Biaxial strain in the (111) plane needed for a chosen band gap in AlP (zinc blende)

Question: at which biaxial strain in the (111) plane does the band gap of AlP (zinc blende) reach 1.315 eV, within 0.010 eV? We answer this with PBEsol calculations in VASP. Runs are only possible at -2.4, -1.6, -0.8 and 0 %.

Starting point: −2.4 %. This gives 1.217 eV.

Run one sat at the edge of the available settings. The value it gave was too low. So the search can only move one way from here. Next up is −0.8 %, which gives 1.386 eV.

A straight line through the last two points hits the target near −1.47 %. Running at −1.6 %, the closest setting, gives 1.308 eV.

This matches 1.315 eV within the tolerance. No further runs are needed.